In this part I wanted to find out at which pressure the density of ZnSnO2 (Pm) reaches 7.242 g/cm³, within 0.060 g/cm³. To answer this I ran calculations with r2SCAN in VASP 6.6.1. The settings available to me were 0, 4, 8 and 16 GPa, and no others.

For a starting point I chose 0 GPa. This gave 5.938 g/cm³. Because pressure raises the density, and my value was too low, I tried 8 GPa next and obtained 6.732 g/cm³. Using the last two runs for a linear estimate, I expected the target at roughly 13.1 GPa. At 16 GPa, the closest setting I had, the result was 7.200 g/cm³. Since this lies within the tolerance, I took it as the final result and stopped.